### Hf2Ti3NbC6 (C2/m): determination of the biaxial strain in the (001) plane that yields a specified mean nearest-neighbour distance

The aim is to find the biaxial strain in the (001) plane at which the mean nearest-neighbour distance of Hf2Ti3NbC6 (C2/m) reaches 2.1900 Å, within 0.0030 Å. This is determined by calculations with r2SCAN in VASP. Calculations are available only at -3.6, -2.4, -1.2 and 0 %.

The search was started at 0 %, where a value of 2.2100 Å was obtained.

It is known that stretching a crystal usually moves its atoms apart. Because the current value is too high, -1.2 % was chosen next, and it yielded 2.1917 Å.

The required value of 2.1900 Å is reproduced within the tolerance. No further settings were tried.